TiRh (P4/mmm): adjusting the strain along [001] under uniaxial stress to set the mean nearest-neighbour distance

The task is to find the strain along [001] under uniaxial stress that gives TiRh (P4/mmm) a mean nearest-neighbour distance of 2.6788 Å within 0.0010 Å. Each run is a TM calculation in VASP 6.6.1. Calculations can only be done at -3, -1.5, 0, +1.5 and +3 %.

At 0 %, the first calculation gives 2.6847 Å. So far the value is too high. The next setting follows from the fact that stretching a crystal usually moves its atoms apart, which points to −3 %. Its result is 2.6746 Å. From the last two runs, a linear estimate lands at about −1.8 %. At −1.5 %, the closest setting available, the result is 2.6786 Å. That is within the tolerance, so the search stops here.